Here we search 14 crystals of 5 elements for a band gap of 3.11 eV, allowing 0.10 eV. The calculations use PBEsol in GPAW and treat one candidate at a time. We take the crystal structures as relaxed earlier with PBE.

The table below lists the mean atomic mass of each candidate, which is already known.

\begin{tabular}{lr}
\hline
candidate & mean atomic mass (u) \\
\hline
BaSrTiRuO6 (P4mm) & 47 \\
AlGaIn8As8P2 (Pm) & 84 \\
AlGa2InSb3As (Cm) & 90 \\
CsBe2BO3F2 (R32) & 28 \\
NaZrTiBiO6 (Cm) & 47 \\
Sn2Pb2TeSeS2 (Pm) & 115 \\
Ti4Ni4PtSiGe2 (Pm) & 66 \\
ScBiSb2Te4Se2 (Pm) & 117 \\
LaScAlBiO6 (R3) & 52 \\
CdHgSb2S4Cl2 (Pmn2\_1) & 76 \\
BaZrHfSnO6 (R3m) & 62 \\
ZrHfGeSnO6 (R3m) & 56 \\
Zn3Hg2TeSe2S2 (Pm) & 95 \\
Cs2CdFeSi6N6 (Fm-3m) & 43 \\
\hline
\end{tabular}

Among crystals of 5 elements, a higher mean atomic mass has mostly gone together with a smaller band gap in earlier results. This helps us decide which candidate to try next.

We begin with BaZrHfSnO6, which gives 2.96 eV.

The result is below the target. We therefore choose a candidate with a lower mean atomic mass, namely ZrHfGeSnO6 at 56 u, and obtain 3.08 eV.

The result lies within the tolerance, which makes this the crystal sought. No further candidates need to be checked.